The goal is a crystal with a mean nearest-neighbour distance of 2.2376 Å. A deviation of up to 0.0200 Å is accepted. There are 11 crystals that contain carbon to choose from. We calculate them one by one with SevenNet-l3i5 in SevenNet 0.13.0.

We already know the mean atomic mass of every candidate. The values are listed here.

| candidate | structure | mean atomic mass (u) |
|---|---|---|
| TiCrAlC | P3m1 | 35 |
| Hf8Al4CN3 | P-3m1 | 99 |
| HfNbAlC | P-6m2 | 78 |
| WSiC2 | Pm | 59 |
| HfTaC | P3m1 | 124 |
| TiVC2 | Fd-3m | 31 |
| Zr2NbCN2 | I4mm | 53 |
| Cd3CS | Pmmm | 76 |
| TaSi2C3 | Imm2 | 46 |
| SiPbC2 | P6_3mc | 65 |
| CaC2 | Cmcm | 21 |

Earlier work on crystals that contain carbon shows a trend. A higher mean atomic mass mostly comes with a larger mean nearest-neighbour distance. The next candidate is chosen with this in mind.

For TaSi2C3, the first candidate, the mean nearest-neighbour distance is 1.9345 Å. Too low. The next candidate should have a higher mean atomic mass. Hf8Al4CN3, at 99 u, gives 2.4242 Å. The last two results define a straight line. It meets the target at a mean atomic mass of about 79 u. HfNbAlC, at 78 u, is nearest among those left. It yields 2.4015 Å. The result is too high. We turn to a lower mean atomic mass and choose Zr2NbCN2 (53 u). It yields 2.2374 Å. The crystal matches the target within the tolerance. The search ends.